For CoNi3O4 (Cmmm) I looked for the strain along [001] under uniaxial stress that gives a mean nearest-neighbour distance of 2.108 Å, accepting a deviation of up to 0.001 Å. The calculations were done with PET-OMat-S in UPET. I can run the calculation at 0, +1, +2 and +3 % and at no other setting.

The first run, at 0 %, gives 2.116 Å. The first run was at the end of the setting range, and its value was too high. With only one direction left, I moved to +1 %, which gave 2.113 Å.

A straight line through the last two runs reaches the target at about +2.7 %. The nearest available setting is +3 %, which gives 2.103 Å. A linear estimate from the last two points puts the target near +2.0 %. I ran the closest setting, +2 %, and got 2.108 Å. This value is acceptable, and I stopped the search.